This search looks for the thickness of a film with (11-20) faces that brings the mean nearest-neighbour distance of ZrMoCN (P3m1) to 2.0871 Å, to within 0.0030 Å, using LDA in VASP 6.6.1. Because runs can only be performed at 4.5, 6, 7.5 and 9 Å, the question comes down to choosing among these settings.

The first run, at 9 Å, gives 2.0964 Å.

The search began at the edge of the range, where the result turned out too high. That narrowed the options to settings on one side only, and the following run, with 7.5 Å, gives 2.0880 Å. That falls inside the tolerance, which brings the search to a close.